Using LAMMPS with Stillinger-Weber, candidates among 12 crystals that contain selenium are calculated one by one until one has a Debye temperature of 278.77 K, within 4.00 K.

Candidates with their known mean atomic mass:

| candidate | structure | mean atomic mass (u) |
|---|---|---|
| Hg4Se3S | Cm | 134 |
| Cd7HgSe8 | P3m1 | 101 |
| Zn8Te4Se3S | I-4m2 | 81 |
| Zn2HgSeS2 | P3m1 | 79 |
| CdHg4Se5 | Imm2 | 131 |
| ZnCd2TeSeS | Pmn2_1 | 88 |
| Cd5HgSe2S4 | P3m1 | 87 |
| Cd8Te4SeS3 | P3m1 | 99 |
| Cd4Hg2TeSe5 | P3m1 | 114 |
| Zn3CdTeSe2S | Pmm2 | 78 |
| ZnCd2SeS2 | P3m1 | 72 |
| Cd5TeSe2S2 | I-4m2 | 91 |

Choice of candidate uses a trend from earlier results: among crystals that contain selenium, those with a higher mean atomic mass mostly have a lower Debye temperature. First candidate: Hg4Se3S, with a Debye temperature of 173.99 K. To bring the value up, Cd5HgSe2S4 is chosen (mean atomic mass 87 u, lower). Result: 277.36 K. Match found. The search ends with this crystal.